A search for a wanted effective hole mass among crystals of three elements

There are 11 crystals of three elements to choose from. The aim is an effective hole mass of 1.9 mₑ, within 0.1 mₑ. Candidates are calculated one after the other with vdW-DF-C09 in SIESTA. The geometries come from an earlier relaxation with r2SCAN, a separate method.

We already have the minimum direct gap of each candidate from earlier calculations. The values are as follows.

| candidate | minimum direct gap (eV) |
|---|---|
| MgZn7O8 (Cm) | 1.155 |
| Cd3Se2S (Cm) | 0.691 |
| Zr3HfO8 (Pmmm) | 3.474 |
| MgZnSe2 (P3m1) | 1.794 |
| GeSn3O8 (Immm) | 0.715 |
| HfTi3O8 (Pmmm) | 1.844 |
| HfSn3O8 (Pmmm) | 1.413 |
| MgCd3S4 (Pm) | 1.598 |
| MgHg3S4 (Pm) | 0.427 |
| MgZn3S4 (Pm) | 2.493 |
| LaLuO3 (P3m1) | 4.289 |

Among crystals of three elements, a larger minimum direct gap mostly goes with a larger effective hole mass. Earlier results show this. We use it to choose the next candidate.

1. The first candidate is Cd3Se2S. Its effective hole mass comes out at 0.3 mₑ.
2. This is below the target. A larger minimum direct gap should help. Zr3HfO8 has a minimum direct gap of 3.474 eV, and its result is 1.9 mₑ.

This is within the tolerance of the target. This crystal is the one we were looking for.